At what pressure does Nb3RuCN2 (I4mm) reach a lattice parameter c of 8.755 Å, to within 0.002 Å? Calculations with SevenNet-0 in SevenNet 0.13.0 answer this. The runs are restricted to 0, 2, 4 and 6 GPa. No other settings can be used.

We start at 2 GPa, which gives 8.742 Å.

So far the result is too low, and we know that pressure usually shortens the lattice parameters. That points to 0 GPa as the next setting. It gives 8.756 Å.

That is close enough to the target of 8.755 Å, and the search stops after two runs.